We want a crystal with a volume per atom of 14.3 Å³, give or take 0.5 Å³, from a set of 14 crystals that contain phosphorus. Each candidate gets its own PBE calculation in VASP 6.6.1. The mean atomic mass of each candidate is known in advance and listed here.

```
candidate  structure  mean atomic mass (u)
In3P          P6/mmm                  93.9
MoP             Cmmm                  63.5
AlB2P3          P31m                  23.6
Al2GaP3         Cmmm                  36.1
BPO4             I-4                  17.6
Li2P          I4/mmm                  15.0
GaP        NiAs type                  50.3
GeP5          I4/mmm                  37.9
Ga3P2N         I-4m2                  47.5
AsP2        P6_3/mmc                  45.6
In3PN2          C2/m                  67.2
AlB3P4        I4/mmm                  22.9
NbIn4P3       P6/mmm                  80.6
Ga3InAsP      P4/mmm                  71.6
```

Earlier results for crystals that contain phosphorus show that those with a higher mean atomic mass mostly have a larger volume per atom. We use this to choose the next candidate.

The first candidate is BPO4. Its volume per atom comes out at 11.0 Å³. That is too low, so next is a crystal with a higher mean atomic mass. This is Al2GaP3, at 36.1 u, and it gives 18.6 Å³. Drawing a straight line through the last two results, the target should lie near a mean atomic mass of 25.6 u. The closest remaining candidate is AlB2P3 (23.6 u), which gave 14.6 Å³. At 14.6 Å³, AlB2P3 meets the target.